### Reaching a target distance to the site's neighbours in Ga3InS4 (P3m1) through the share of S replaced by Cl

To find the share of S replaced by Cl at which Ga3InS4 (P3m1) has a distance to the site's neighbours of 2.612 Å (within 0.007 Å), I ran PBE+D3(BJ) calculations in the unnamed code. Calculations can only be done at 0, 2.78, 6.25 and 25 %.

Starting at 6.25 %, the result is 2.598 Å. That is too low, and one run does not show which way to go, so the second run is at 0 %. It gives 2.362 Å.

The last change went in the wrong direction, so the next run is at 25 % on the other side. That gives 2.616 Å. That is within the tolerance, so the search stops here.